This section asks one question. What share of Nb replaced by Zr gives ScTaNb2Re2 (Imm2) a lattice parameter c of 7.4699 Å, within 0.0020 Å? Runs with PET-MAD-S 1.6 in UPET settle it. Only the settings 0, 8.33, 12.5 and 25 % are available for runs.

The first run, at 0 %, gives 7.4385 Å. The search started from an extreme setting. That run gave a value that was too low. All remaining settings therefore lie on one side. The next choice was 8.33 %, which gave 7.4511 Å. Drawing a straight line through the last two results gives about 20.8 %. The run at 25 %, the nearest setting, yields 7.4704 Å. The search ends here. The setting 25 % gives 7.4704 Å, which meets the target.

Each run is listed in the table below, in sequence.

```
share replaced (%)	c (Å)
0	7.4385
8.33	7.4511
25	7.4704
```